For NbVTl6O8 (Amm2), the biaxial strain in the (001) plane was sought at which the density equalled 7.033 g/cm³ to within 0.008 g/cm³. The runs used PBE in Quantum ESPRESSO. Calculations could be carried out only at -1.6, -0.8, 0, +0.8 and +1.6 %.

At 0 %, the first run gave 7.118 g/cm³. At this point the result was too high. It is known that stretching a crystal usually lowers its density. The search therefore moved to +0.8 %, which gave 7.090 g/cm³. A straight line through the last two runs reached the target at about +2.43 %. The nearest setting available was +1.6 %, which gave 7.031 g/cm³. This was within the tolerance of the target, and the search ended after three runs.

The runs are tabulated below in the order in which they were performed.

```
strain (%)  density (g/cm³)
0                     7.118
0.8                   7.090
1.6                   7.031
```